We search 10 crystals of space group Cmm2 for a shear modulus of 71 GPa, allowing 3 GPa. The shear modulus of each candidate is computed separately with PET-OMat-S in UPET. Earlier calculations give the formation energy of each candidate:

| candidate | formation energy (eV/atom) |
|---|---|
| Co7Ru | 0.074 |
| Ta5W3 | -0.034 |
| MnCo7 | 0.033 |
| Mg3Zn3Cd2Te8 | -0.616 |
| TaCuAg2Te2S2 | -0.427 |
| Nb3W4Mo | -0.016 |
| Mg3Zn3Cd2S8 | -0.991 |
| Mg3Zn3Cd2Se8 | -0.883 |
| Mn3Fe5 | 0.039 |
| Mg3CdSe2S2 | -1.153 |

In earlier results for crystals of space group Cmm2, the formation energy and the shear modulus mostly rose together, with a higher formation energy matching a higher shear modulus. This informs which candidate comes next.

First, Mg3Zn3Cd2Te8: the result is 15 GPa. Too low. The next choice is Mn3Fe5, whose formation energy of 0.039 eV/atom is higher, and its result is 73 GPa. That meets the target of 71 GPa within the tolerance. The search ends here, after two runs.